# Selecting among crystals that contain silicon by minimum direct gap

This memo describes a search among 11 crystals that contain silicon for a crystal whose minimum direct gap is 4.0 eV, within 0.1 eV. Each candidate is calculated in turn with PW91 in SIESTA. The structures used here come from an earlier relaxation with PBEsol.

The following table gives the mean atomic mass of every candidate. These values are known beforehand.

\begin{tabular}{lr}
\hline
candidate & mean atomic mass (u) \\
\hline
Sc2TiSiO7 (Cm) & 25 \\
Mg2ZrSiO6 (Pmm2) & 26 \\
Mg4SiGeO8 (P3m1) & 23 \\
In2SiGeO7 (Cm) & 40 \\
Hf2SiGeO8 (Pm) & 49 \\
TiSiSn2O8 (P3m1) & 37 \\
LaTaSi2O8 (I-4m2) & 42 \\
TiSiN2O (Cc) & 24 \\
Si2N2O (Cmc2\_1) & 20 \\
SiC (wurtzite) & 20 \\
ZrSiSn2O8 (P3m1) & 40 \\
\hline
\end{tabular}

Among crystals that contain silicon, a higher mean atomic mass has mostly gone together with a smaller minimum direct gap in earlier results, and the search uses this to choose the next candidate.

1. A first calculation for Hf2SiGeO8 gives a minimum direct gap of 2.5 eV.
2. This is too low, so the next candidate has a lower mean atomic mass: Mg2ZrSiO6, whose mean atomic mass is 26 u. It gives 3.3 eV.
3. That is too low. A candidate with a lower mean atomic mass is needed, so Si2N2O (20 u) comes next and gives 5.2 eV.
4. A linear estimate puts the target at a mean atomic mass of about 24 u. Of the remaining crystals, TiSiN2O comes closest with 24 u, and its calculation gives 2.5 eV.
5. A linear estimate from the last two results places the target near a mean atomic mass of 22 u. The closest remaining candidate is Mg4SiGeO8 (23 u), which gives 4.0 eV.

With this result, the search for a crystal near 4.0 eV is complete.